Finding the biaxial strain in the (0001) plane that gives Zn2Cd2SeS3 (P3m1) a chosen mean nearest-neighbour distance

Suppose we need the mean nearest-neighbour distance of Zn2Cd2SeS3 (P3m1) to be 2.4097 Å, within 0.0004 Å. We find the biaxial strain in the (0001) plane that achieves this by calculating with r2SCAN+rVV10 in the unnamed code at one setting after another. Only a fixed set of settings is available for the runs, namely 0, +0.5, +1 and +1.5 %.

Our first calculation is at 0 %. The result is 2.4068 Å. The result so far is too low. Since stretching a crystal usually moves its atoms apart, the next setting should lie on the side that corrects this, so we ran +0.5 %, which gave 2.4097 Å. The result at +0.5 %, 2.4097 Å, is within the tolerance, so we stop here.